This search looked for a crystal among 10 films that contain silicon with a minimum direct gap of 3.301 eV, within 0.100 eV. The minimum direct gap was computed one candidate at a time, with PBEsol in Quantum ESPRESSO. From earlier calculations, the mean nearest-neighbour distance of every candidate was already known. These values are listed below.

| candidate | crystal structure | film | mean nearest-neighbour distance (Å) |
|---|---|---|---|
| Mg2Si2SeO5(100) | – | 12 Å, Se at the surface | 1.7637 |
| CdSiN2(11-20) | R3m | 7.8 Å | 1.8194 |
| Si2GeN4(010) | P2_1/m | 6.0 Å | 1.6914 |
| SnGeSiC(11-20) | P3m1 | 3.7 Å | 1.9917 |
| TiSiGeC(11-20) | P3m1 | 3.6 Å | 1.9936 |
| SiGeN2O(010) | Cc | 8.5 Å | 1.6855 |
| MgSiO3(100) | C2/m | 15.5 Å | 1.7742 |
| SiO2(100) | P2_1 | 4.4 Å | 1.6318 |
| Y2Si2O7(010) | P2_1/c | 5.4 Å | 1.7318 |
| SiGeO4(010) | P2_1/c | 4.3 Å | 1.7406 |

Since earlier results for films that contain silicon mostly paired a larger mean nearest-neighbour distance with a smaller minimum direct gap, this was used to decide which candidate to try.

The first candidate was CdSiN2(11-20), with a calculated minimum direct gap of 0.598 eV.

To bring the value up, a candidate with a smaller mean nearest-neighbour distance was needed. The choice was SiO2(100), at 1.6318 Å, and its result was 5.549 eV.

A straight line through the last two results put the target at a mean nearest-neighbour distance of about 1.7170 Å. Of the remaining candidates, Y2Si2O7(010) came closest, with 1.7318 Å, and it gave 3.772 eV.

From a straight line through the last two results, the target corresponded to a mean nearest-neighbour distance of about 1.7583 Å. Among the candidates left, Mg2Si2SeO5(100) was nearest at 1.7637 Å. Its result was 0.707 eV.

A linear estimate based on the last two results gave a mean nearest-neighbour distance of about 1.7367 Å. The closest remaining candidate, SiGeO4(010) at 1.7406 Å, gave 3.228 eV.

This was the crystal that was being looked for, so the search ended.